This section searches for the strain along [0001] under uniaxial stress that brings the minimum direct gap of Cd3Te2Se (P3m1) to 1.052 eV, to within 0.008 eV, using GLLB-SC calculations in GPAW. Structural relaxation had been done earlier, with LDA. Only the settings -3.6, -2.4, -1.2 and 0 % are available for runs.

The first run, at −3.6 %, gives 1.153 eV. The search began at the edge of the available settings, where the result came out too high. This leaves one direction open, and the run with −2.4 % gives 1.103 eV. The last two results, joined by a straight line, reach the target at about −1.2 %. A run at −1.2 %, the nearest setting, gives 1.055 eV. Since this falls within the tolerance, the search is complete after three runs.